# Selection by effective hole mass within crystals of four elements

The task is to identify, among 13 crystals of four elements, one with an effective hole mass of 1.6 mₑ within 0.1 mₑ. Calculations with LDA in SIESTA are carried out for one candidate at a time. Structural relaxation had been carried out in advance with PBE+D3(BJ), and the resulting geometries were used as given.

The table below records the minimum direct gap of the candidates, taken from earlier calculations.

| candidate | structure | minimum direct gap (eV) |
|---|---|---|
| ScAlTeSe2 | R3m | 1.4 |
| ZrHfSnS6 | P3m1 | 1.4 |
| Mo3TeSe4S | Cm | 1.2 |
| ZrHfI2N2 | R3m | 1.8 |
| ZrSn2Se5S | P3m1 | 0.8 |
| HfSnSe3S | P3m1 | 0.9 |
| WMoTe2Se2 | Pm | 1.1 |
| WMo3Se4S4 | Cm | 1.3 |
| ZrHfGe2O8 | Pmm2 | 0.9 |
| ZrHfSi2O8 | Pmm2 | 2.9 |
| Ga2In2Se3S | P3m1 | 0.4 |
| HfTi2GeO8 | Pmm2 | 2.1 |
| LiYPCl | R3m | 2.2 |

For crystals of four elements, a larger minimum direct gap has mostly been accompanied by a larger effective hole mass in earlier results. This relation is used to direct the search.

The search started from ScAlTeSe2, for which the calculated effective hole mass is 0.4 mₑ. The last result is too low, so a crystal with a larger minimum direct gap was taken next: LiYPCl, with a minimum direct gap of 2.2 eV. It gave 1.6 mₑ. This crystal meets the requirement, and the search is accordingly closed.